## Screening crystals of space group C2/m by mean nearest-neighbour distance

The aim is to find which of 14 crystals of space group C2/m has a mean nearest-neighbour distance of 2.556 Å to within 0.020 Å. Candidates are taken one at a time and calculated with PBE in VASP.

Each candidate's mean atomic mass is already available and is shown in the table.

```
candidate,mean atomic mass (u)
WMo5N6,62.3
Cs2Ni2PdSe4,89.5
CoNiSb6,106.0
Ta2NbAl9,58.1
MgAg2,80.0
Zr2Hf5N7,83.8
ZrNb5C6,52.3
Ni2Rh3,85.2
ZrHfTi2S8,51.8
Li2Mn3SbO8,30.6
Sc3AlInN5,34.7
HfPt2SnS8,78.7
Al4Ni3,40.6
Ni5Au2,98.2
```

In crystals of space group C2/m, as earlier results show, the mean nearest-neighbour distance is mostly larger when the mean atomic mass is higher. This served as our guide in the search. First we calculate Zr2Hf5N7 and obtain 2.256 Å. The result is below the target. We therefore pick CoNiSb6, whose mean atomic mass is higher at 106.0 u, and obtain 2.550 Å. Since this crystal meets the target, we stop here.